## Screening crystals of space group R-3m for a required refractive index

We look among 11 crystals of space group R-3m for one with a refractive index of 1.71, to within 0.03. Each candidate is calculated separately with LDA in VASP 6.6.1. For each candidate we already have the band gap from previous calculations, as listed here:

\begin{tabular}{lr}
\hline
candidate & band gap (eV) \\
\hline
CsICl2 & 2.009 \\
SrCaTe2 & 1.280 \\
Na2CdSe2O6 & 3.822 \\
LiICl2 & 1.365 \\
NaLaO2 & 4.055 \\
Sr3P2O8 & 5.728 \\
NaAlO2 & 5.234 \\
RbYTe2 & 1.022 \\
KLaO2 & 3.579 \\
AlCuO2 & 2.156 \\
RbLaO2 & 3.167 \\
\hline
\end{tabular}

For crystals of space group R-3m, previous results indicate that the refractive index mostly falls as the band gap rises: a larger band gap tends to mean a lower refractive index. The choice of candidate follows this trend.

The first candidate is NaLaO2, and its refractive index comes out at 1.97.

To bring the value down toward the target, we try a larger band gap. NaAlO2, at 5.234 eV, gives 1.72.

This is close enough to the target, and the search among the candidates ends here after two runs.